Which biaxial strain in the (0001) plane gives Sb2Te2S (P3m1) a volume per atom of 27.8 Å³, to within 0.1 Å³? We find out by calculating with PBE+D3(BJ) in CP2K. The runs are limited to -3.6, -2.4, -1.2 and 0 %, and nothing in between.

The first run, at 0 %, gives 28.8 Å³. Right now we are too high. Here the physics helps: stretching a crystal usually gives it more volume. That points us to −1.2 %, which gives 28.5 Å³. We take a linear estimate through the last two runs: about −4.0 %. The nearest available setting, −3.6 %, gives 27.8 Å³. That is within the tolerance, so we stop here after three runs.